This search goes through 10 crystals that contain aluminium looking for a band gap of 6.322 eV, within 0.100 eV. We run r2SCANh in VASP 6.6.1 on one candidate at a time. All geometries come from an earlier relaxation with HSE06.

For guidance we have the mean atomic mass of all candidates, as follows:

| candidate | mean atomic mass (u) |
|---|---|
| Al2GaCd3Sb3Te3 (Cm) | 100.7 |
| AlCdSbTe (R3m) | 97.2 |
| AlN (rock salt) | 20.5 |
| AlGaCu2Te4 (Pc) | 91.8 |
| AlInAg2Se4 (I-4) | 84.2 |
| AlAgSe2 (I-42d) | 73.2 |
| AlGa2Cd3Sb3Te3 (Cm) | 104.3 |
| AlGaAg2Te4 (Pc) | 102.9 |
| Al2Ga3As5 (Imm2) | 63.8 |
| Sr2NbAlO6 (Fm-3m) | 39.1 |

Earlier results for crystals that contain aluminium show that those with a higher mean atomic mass mostly have a smaller band gap. We use this to guide the choice. The first candidate is AlAgSe2, and it gives 2.381 eV. Since we fell short, the next candidate is AlN, whose mean atomic mass is lower at 20.5 u. It comes out at 6.282 eV. With 6.282 eV, AlN meets the target, and the search ends after two runs.